## Films with (11-20) faces that contain lanthanum: picking a crystal by its density of states near the Fermi level

Among 9 films with (11-20) faces that contain lanthanum, you look for a density of states near the Fermi level of 1.88 states/eV per atom, with a tolerance of 0.06 states/eV per atom. The calculations run one by one in the unnamed code with PBEsol.

The table below lists the mean nearest-neighbour distance of each candidate, taken from earlier calculations.

<table>
<tr><th>candidate</th><th>crystal structure</th><th>film</th><th>mean nearest-neighbour distance (Å)</th></tr>
<tr><td>SrLa(11-20)</td><td>WC type</td><td>9.6 Å</td><td>3.5920</td></tr>
<tr><td>LaYAl6(11-20)</td><td>P-6m2</td><td>12.9 Å</td><td>2.8247</td></tr>
<tr><td>LaLu(11-20)</td><td>WC type</td><td>10.6 Å</td><td>3.4006</td></tr>
<tr><td>LaAlSi2(11-20)</td><td>P-3m1</td><td>10.4 Å</td><td>2.5975</td></tr>
<tr><td>La2Al2I(11-20)</td><td>P6_3/mmc</td><td>8.7 Å</td><td>2.9533</td></tr>
<tr><td>LaTiAl4(11-20)</td><td>P6/mmm</td><td>6.7 Å</td><td>2.7376</td></tr>
<tr><td>La2Lu3Sc(11-20)</td><td>–</td><td>11 Å, Sc at the surface</td><td>3.3384</td></tr>
<tr><td>La2CoCuO6(11-20)</td><td>R-3</td><td>5.5 Å</td><td>1.9347</td></tr>
<tr><td>CaLa2Lu3(11-20)</td><td>–</td><td>11 Å, Ca at the surface</td><td>3.3447</td></tr>
</table>

For films with (11-20) faces that contain lanthanum, previous calculations show that mean nearest-neighbour distance and density of states near the Fermi level mostly rise together. A larger mean nearest-neighbour distance thus points to a higher density of states near the Fermi level, and we choose accordingly. For CaLa2Lu3(11-20), the first candidate, you obtain 1.52 states/eV per atom. Too low, so you choose SrLa(11-20), whose mean nearest-neighbour distance is larger at 3.5920 Å. The calculation gives 1.86 states/eV per atom. That matches the target of 1.88 states/eV per atom, and the search ends after two runs.